The question is which of 14 crystals of space group P2_1/c reaches a minimum direct gap of 1.974 eV, give or take 0.100 eV. Each candidate gets its own PBEsol calculation in Quantum ESPRESSO. We start from the mean atomic mass of each candidate, which is already known:

| candidate | mean atomic mass (u) |
|---|---|
| CaSc2ZrO6 | 32 |
| BaSc2ZrO6 | 41 |
| SrSc2ZrO6 | 36 |
| BaSnO2 | 72 |
| HfSnO4 | 60 |
| La2MgZrO6 | 49 |
| MgSc2ZrO6 | 30 |
| CsInSe3 | 97 |
| FeAsS | 54 |
| HfSiO4 | 45 |
| LiAgF4 | 32 |
| NaCO2 | 17 |
| CsInS3 | 69 |
| BaSnS2 | 80 |

For crystals of space group P2_1/c, a higher mean atomic mass has mostly gone with a smaller minimum direct gap in earlier results, so that's a useful guide here.

Starting with HfSiO4, the result is 3.168 eV.

Since the result is above the target, we pick BaSnO2 with its higher mean atomic mass of 72 u. That gives 1.457 eV.

The linear estimate from the last two results says mean atomic mass should be about 64 u. We take HfSnO4, with 60 u, the closest left, and get 2.563 eV.

A straight line through the last two results puts the target at a mean atomic mass of about 66 u. The closest remaining candidate is CsInS3, at 69 u, and it gives 2.033 eV.

This one meets the target of 1.974 eV within the tolerance, which makes it the crystal we were after.